We searched 13 crystals of two elements for one with a Fermi velocity of 3.017 ×10⁵ m/s, to within 0.200 ×10⁵ m/s. Candidates were calculated one after the other with TPSS in VASP. The crystal structures used here had been relaxed beforehand with PBE. The table below lists the mean atomic mass of each candidate, which is already known.

\begin{tabular}{lr}
\hline
candidate & mean atomic mass (u) \\
\hline
NbAs (WC type) & 83.9 \\
VC (WC type) & 31.5 \\
WN (wurtzite) & 98.9 \\
HfNb3 (P4/mmm) & 114.3 \\
Cu2Pt (I4/mmm) & 107.4 \\
CuO (P4\_2/mmc) & 39.8 \\
Au2Pt (I4/mmm) & 196.3 \\
NbW (R-3m) & 138.4 \\
NbW (CsCl type) & 138.4 \\
Co3Ir (Cmmm) & 92.3 \\
AlCu (R-3m) & 45.3 \\
NiSb (NiAs type) & 90.2 \\
Co3Pd (Cmmm) & 70.8 \\
\hline
\end{tabular}

The choice is guided by earlier results for crystals of two elements: those with a higher mean atomic mass mostly also have a higher Fermi velocity.

The search begins with NbW (CsCl type). Its Fermi velocity is 7.784 ×10⁵ m/s.

Too high a value calls for a lower mean atomic mass. The next candidate is AlCu, at 45.3 u, and it gives 9.421 ×10⁵ m/s.

Here the rule of thumb does not hold: AlCu moves the result away from the target. Other factors besides the mean atomic mass evidently matter, and the search continues. Since the result is too high, we moved to a lower mean atomic mass and calculated VC (31.5 u), obtaining 2.805 ×10⁵ m/s.

A linear estimate from the last two results places the target near a mean atomic mass of 31.9 u. The closest remaining candidate is CuO, at 39.8 u, which gives 3.049 ×10⁵ m/s.

This crystal satisfies the target of 3.017 ×10⁵ m/s, which ends the search.